The maximum zone-centre phonon frequency without LO shift of 12 crystals of the CsCl type is calculated one by one with r2SCAN in VASP until one comes to 211.0 cm⁻¹ within 6.0 cm⁻¹.

The following values of volume per atom come from earlier calculations on the candidates.

```
candidate  volume per atom (Å³)
KI                         39.5
ZrRu                       17.3
CdCu                       15.7
TiCu                       14.4
TiCo                       13.3
CdAu                       19.0
ThP                        22.5
ScCu                       17.0
LaAg                       27.7
MnCo                       11.5
CoGe                       12.2
LaIn                       31.0
```

Within crystals of the CsCl type, earlier data link a larger volume per atom with a lower maximum zone-centre phonon frequency without LO shift in most cases. This guides the choice, and the rule is not applied beyond crystals of the CsCl type.

Starting with MnCo, the calculated maximum zone-centre phonon frequency without LO shift is 275.0 cm⁻¹. Above target, so a larger volume per atom is needed. CdAu, at 19.0 Å³, gives 114.3 cm⁻¹. A linear estimate through the last two points gives a volume per atom of about 14.5 Å³, so TiCu, at 14.4 Å³, is next. It yields 209.3 cm⁻¹. The value lies within the tolerance, so this crystal is the answer to the search.